**Screening films that contain lithium by electron affinity**

Candidates: 11 films that contain lithium. Target electron affinity: 3.01 eV, within 0.08 eV. Method: PBE in CP2K, one candidate at a time.

Earlier calculations give the band gap of each candidate:

| candidate | crystal structure | film | band gap (eV) |
|---|---|---|---|
| LiInTe2(110) | I-42d | 4.6 Å | 1.682 |
| NaLiCl2(110) | – | 7 Å, Na at the surface | 4.515 |
| Li2ScBiS4(010) | C2/m | 9.5 Å | 1.163 |
| Li3YBi2(10-10) | P-3m1 | 8.1 Å | 0.267 |
| LiCuCl2(110) | – | 7 Å, Cu at the surface | 1.228 |
| LiInSe2(010) | Pna2_1 | 12.8 Å | 1.763 |
| Li2CuO2(010) | Immm | 7.4 Å | 1.288 |
| Li2HIO(001) | Pnma | 13.2 Å | 3.788 |
| Li6TeO6(10-11) | R-3 | 15.0 Å | 2.546 |
| Li2ZrO3(010) | C2/c | 4.5 Å | 1.786 |
| Li4WO4(101) | I4/m | 5.9 Å | 1.356 |

For films that contain lithium, band gap and electron affinity tend to move in opposite directions. Earlier results show a larger band gap mostly paired with a smaller electron affinity. This steers the choice.

The first candidate is LiInTe2(110). Its electron affinity comes out at 3.86 eV. That is too high. The next candidate has a larger band gap: Li6TeO6(10-11), at 2.546 eV. It gives 2.62 eV. A straight line through the last two results points to a band gap of roughly 2.274 eV. Among those left, Li2ZrO3(010) is nearest with 1.786 eV. Its result is 3.02 eV. This is the crystal sought. The search ends after three runs.